Among 11 crystals that contain arsenic I want to find one with a volume per atom of 23.769 Å³, within 0.600 Å³. The volume per atom is computed with PBE in GPAW 26.7.0 for one candidate after another.

The table below lists the mean atomic mass of each candidate, which is already known.

| candidate | structure | mean atomic mass (u) |
|---|---|---|
| Ga3InSb2As2 | Amm2 | 89.67 |
| LiCrAsBr | P3m1 | 53.44 |
| Na2Ca2SbAs | Pmm2 | 53.80 |
| BAs | zinc blende | 42.87 |
| ZnCdAs4 | F222 | 79.58 |
| Al3Sb2As | I-4m2 | 66.56 |
| CoCuAs2P2 | P1 | 55.71 |
| PbAs2O6 | P-31m | 50.34 |
| Cu2GeAsP | P4mm | 61.12 |
| BaZn2As2 | I4/mmm | 83.59 |
| Ba2AlAsSe6 | P4/mmm | 85.04 |

Among crystals that contain arsenic, a higher mean atomic mass has mostly gone with a larger volume per atom in earlier results, so I let that steer the search.

For Ga3InSb2As2, the first candidate, I find 28.339 Å³.

The result is too high. The next candidate should have a lower mean atomic mass, so I take ZnCdAs4, with 79.58 u, and obtain 24.060 Å³.

This is near enough to 23.769 Å³, and I take this crystal as the one sought.